**BeSO4 (I-4): dependence of the minimum direct gap on biaxial strain in the (001) plane**

Calculations with LDA in VASP were used to find the biaxial strain in the (001) plane that brings the minimum direct gap of BeSO4 (I-4) to 7.250 eV within 0.010 eV. The computed settings are restricted to -2, -1, 0, +1 and +2 %.

The first run, at 0 %, gives 7.313 eV.

This is above the target. A single run does not show which direction to take, so a second run was made at +2 %, giving 7.189 eV.

Drawing a straight line through the last two points places the target at about +1.0 %. The run at +1 %, the nearest available setting, gives 7.250 eV.

This value lies within the tolerance of the target, and the search stops here.